Screening crystals of two elements for a target density

I search 15 crystals of two elements for a density of 7.0 g/cm³, within 0.3 g/cm³. Each candidate gets its own PBE calculation in Quantum ESPRESSO.

Each candidate's mean atomic mass, already known beforehand, is in the table below.

| candidate | structure | mean atomic mass (u) |
|---|---|---|
| LiCu | CsCl type | 35.24 |
| Cu2Pb | I4/mmm | 111.43 |
| LiCl | NiAs type | 21.20 |
| SiSn | P6_3/mmc | 73.40 |
| In2Pd3 | R-3m | 109.78 |
| Ru5Mo | P-3m1 | 100.22 |
| Al3Mo5 | I4/mcm | 70.09 |
| ZrGe | Pnma | 81.93 |
| FeNi | WC type | 57.27 |
| K2Se3 | Cmc2_1 | 63.02 |
| BaS2 | Cmmm | 67.15 |
| Sr2Si | antifluorite | 67.78 |
| AlCu3 | Cu3Au type | 54.41 |
| SiC7 | P-43m | 14.02 |
| CuCl2 | P2_1/c | 44.82 |

Earlier results for crystals of two elements show that those with a higher mean atomic mass mostly have a higher density, and I use that to guide the choice. The first candidate is BaS2, with a density of 3.6 g/cm³. Too low, so I move to a higher mean atomic mass. Ru5Mo has 100.22 u and comes out at 11.8 g/cm³. From the last two results, a straight line gives about 80.86 u for the mean atomic mass. I take ZrGe (81.93 u), the nearest candidate left, and get 7.2 g/cm³. It falls within the tolerance, so this crystal is the one, found after three runs.